The question here is simple: which pressure gives AlP (wurtzite) a lattice parameter a of 3.872 Å, to within 0.001 Å? We answer it step by step with MACE-MPA-0 calculations in MACE 0.3.16. Only the following settings are available for the runs: 0, 0.5, 1 and 1.5 GPa.

The first run, at 0 GPa, gives 3.879 Å. At the moment the value is too high. It helps to recall that pressure usually shortens the lattice parameters. Following this, we choose 1 GPa, and the result is 3.865 Å. Fitting a straight line to the last two runs puts the target at about 0.50 GPa. Running at the nearest available setting, 0.5 GPa, we obtain 3.872 Å. That meets the target: at 0.5 GPa the value is 3.872 Å.